The question addressed is which biaxial strain in the (001) plane brings the density of Sn2SeS3 (Imm2) to 4.615 g/cm³, within 0.006 g/cm³. Answers are obtained from r2SCAN calculations carried out in VASP. Within this study, a crystal can be evaluated at -0.75, 0, +0.75 and +1.5 % only.

The search begins at 0 %, where the result is 4.651 g/cm³. The result up to this point is too high. Given that stretching a crystal usually lowers its density, the setting +1.5 % is examined next. It gives 4.576 g/cm³.

According to a linear estimate based on the last two runs, the target should be met at about +0.72 %. At +0.75 %, the nearest setting that can be used, the result is 4.613 g/cm³. This value satisfies the tolerance, and the search therefore ends.